**Finding a crystal with a set band gap among crystals of three elements**

Among 15 crystals of three elements, the aim was a band gap of 2.226 eV to within 0.090 eV. Each candidate was calculated in turn with PBE in GPAW with local orbitals. Before these calculations, the crystal structures were relaxed with r2SCAN. Below is the mean atomic mass of each candidate, which was known before the search.

```json
[
  {"candidate": "GaIn4Sb5", "structure": "Imm2", "mean atomic mass (u)": 114},
  {"candidate": "Si2Ge3Sn", "structure": "Cm", "mean atomic mass (u)": 65},
  {"candidate": "ScInN2", "structure": "P-3m1", "mean atomic mass (u)": 47},
  {"candidate": "NaIO4", "structure": "I4_1/a", "mean atomic mass (u)": 36},
  {"candidate": "Cd3Te2S", "structure": "I4/mmm", "mean atomic mass (u)": 104},
  {"candidate": "AuPdBi8", "structure": "C222", "mean atomic mass (u)": 198},
  {"candidate": "Na2HgI4", "structure": "I-4", "mean atomic mass (u)": 108},
  {"candidate": "HfTiO4", "structure": "Pmmm", "mean atomic mass (u)": 48},
  {"candidate": "Zn4TeSe3", "structure": "P-43m", "mean atomic mass (u)": 78},
  {"candidate": "HfPdGe2", "structure": "P4/mmm", "mean atomic mass (u)": 108},
  {"candidate": "MgZn2Se3", "structure": "Imm2", "mean atomic mass (u)": 65},
  {"candidate": "Ba2PCl", "structure": "R-3m", "mean atomic mass (u)": 85},
  {"candidate": "ScTlF4", "structure": "P4/mmm", "mean atomic mass (u)": 54},
  {"candidate": "CdHgS2", "structure": "Pmn2_1", "mean atomic mass (u)": 94},
  {"candidate": "Ga3Sb2As", "structure": "Imm2", "mean atomic mass (u)": 88}
]
```

For crystals of three elements, a higher mean atomic mass had mostly come with a smaller band gap in earlier results, so the search followed that trend. The first candidate was AuPdBi8, with a band gap of 0.000 eV. The result was below the target, so GaIn4Sb5 came next, at a lower mean atomic mass of 114 u. It gave 0.000 eV. To bring the value up, we picked ScInN2, with a lower mean atomic mass of 47 u, and obtained 0.700 eV. The value fell short of the target, so we moved to a lower mean atomic mass and took NaIO4 (36 u), which gave 2.307 eV. With this result the crystal was identified, and the search was complete.